The goal is a Fermi velocity of 6.23 ×10⁵ m/s, within 0.20 ×10⁵ m/s. The candidates are 11 crystals that contain nickel. We calculate them one after the other with PBE, using VASP. Earlier calculations give the volume per atom of each candidate. The table lists them.

```json
[
  {"candidate": "NiAu2Sn", "structure": "F-43m", "volume per atom (Å³)": 17.4},
  {"candidate": "Ni2Pd", "structure": "CdI2 type", "volume per atom (Å³)": 12.6},
  {"candidate": "ZnInNiP", "structure": "P3m1", "volume per atom (Å³)": 17.6},
  {"candidate": "MnFe2Ni", "structure": "P2/m", "volume per atom (Å³)": 10.9},
  {"candidate": "Ni2PtSn", "structure": "Heusler", "volume per atom (Å³)": 14.3},
  {"candidate": "LaNiAg", "structure": "P-6m2", "volume per atom (Å³)": 22.5},
  {"candidate": "Ni2Cu", "structure": "I4/mmm", "volume per atom (Å³)": 11.2},
  {"candidate": "CoNiC2", "structure": "Amm2", "volume per atom (Å³)": 8.1},
  {"candidate": "Fe2NiPt", "structure": "Cmmm", "volume per atom (Å³)": 12.8},
  {"candidate": "Co2NiPt", "structure": "P4/mmm", "volume per atom (Å³)": 12.2},
  {"candidate": "ZrNi", "structure": "CsCl type", "volume per atom (Å³)": 16.6}
]
```

We use a trend from earlier results. In crystals that contain nickel, a larger volume per atom usually comes with a higher Fermi velocity. First we calculate ZnInNiP. Its Fermi velocity is 7.03 ×10⁵ m/s. The value is above the target. So the next crystal should have a smaller volume per atom. ZrNi has 16.6 Å³, and it gives 4.30 ×10⁵ m/s. A linear estimate from the last two results gives a volume per atom of about 17.3 Å³. Among the crystals left, NiAu2Sn is nearest, at 17.4 Å³. It gives 6.11 ×10⁵ m/s. This matches the target of 6.23 ×10⁵ m/s. The search ends here.